**Searching among crystals of space group I-4m2 that contain antimony for a given volume per atom**

Among 11 crystals of space group I-4m2 that contain antimony, we look for one with a volume per atom of 29.331 Å³, within 0.300 Å³. The volume per atom is calculated with PBE+D3(BJ) in CP2K for one candidate after another.

For every candidate the mean atomic mass is known beforehand, and we list it below.

| candidate | mean atomic mass (u) |
|---|---|
| AlSb2P3 | 60.57 |
| In2CuSbS2 | 79.84 |
| Al3SbAs2 | 58.76 |
| GaIn2Sb3 | 110.77 |
| Ga2InSb3 | 103.26 |
| Al5SbAs4 | 55.64 |
| GaSb2AsP2 | 75.02 |
| In3SbAs2 | 102.68 |
| Al5Sb3As2 | 65.00 |
| In3Sb2P | 103.16 |
| AlSb2As3 | 82.54 |

A useful guide comes from earlier results for crystals of space group I-4m2 that contain antimony. Those with a higher mean atomic mass mostly have a larger volume per atom, so we pick candidates with this in mind.

We begin with Ga2InSb3, for which the calculation gives 31.256 Å³. The result is above the target. We therefore try AlSb2As3, with a lower mean atomic mass of 82.54 u, and obtain 28.226 Å³. We fall short of the target, so the next candidate is In3SbAs2, with a higher mean atomic mass of 102.68 u. Its result is 30.832 Å³. With three runs completed, the search has found nothing, and it is worth seeing why it stops. The rule guiding the search, applied to the results so far, calls for a mean atomic mass between 82.54 u and 102.68 u when aiming at 29.331 Å³. No untried candidate falls between those values. The closest we came was 28.226 Å³, for AlSb2As3.